The task is to find which of 11 crystals that contain potassium has a transverse speed of sound of 2.34 km/s, within 0.06 km/s. The transverse speed of sound is calculated for one candidate at a time, with PBE in SIESTA. Earlier calculations give the volume per atom of each candidate. The table lists them.

| candidate | volume per atom (Å³) |
|---|---|
| RbK3H4 (Pm-3m) | 24.47 |
| KTlBr2 (P-3m1) | 37.03 |
| KCoF3 (cubic perovskite) | 13.69 |
| K2AlF5 (P4/mmm) | 16.68 |
| Cs3KCl4 (Pm-3m) | 41.32 |
| K4SnTe4 (P-43m) | 42.80 |
| KAuO2 (P2_1/c) | 16.45 |
| KYF4 (R-3m) | 16.53 |
| K2AgAuO4 (P-1) | 16.12 |
| CsK3Cl4 (Pm-3m) | 36.00 |
| K4H3Br (Pm-3m) | 29.39 |

Earlier results for crystals that contain potassium show a trend. Those with a larger volume per atom mostly have a lower transverse speed of sound. This guides the choice. The rule applies only to crystals that contain potassium. First candidate: K4SnTe4. The calculation gives 1.27 km/s. This lies below the target. The search moves to a smaller volume per atom. The candidate is RbK3H4 (24.47 Å³), and it gives 2.41 km/s. Too high. The next pick is K4H3Br, whose volume per atom is larger, at 29.39 Å³. The result is 2.31 km/s. The match is found. The search ends here, after three runs.